The goal is an elastic constant C12 of 102 GPa, within 3 GPa, for CaF2 (fluorite), and the setting we vary is the pressure. All runs use PBE in VASP 6.6.1. Only the settings 0, 4, 8 and 16 GPa are available for runs, so the search is limited to these.

The first run, at 8 GPa, gives 72 GPa. That is below the target. To see which way the value moves, we also ran at 0 GPa and obtained 41 GPa.

The linear estimate from the last two runs is about 15.7 GPa. The closest setting we can use is 16 GPa, which yields 102 GPa. That is close enough to the target of 102 GPa, and no further runs are needed.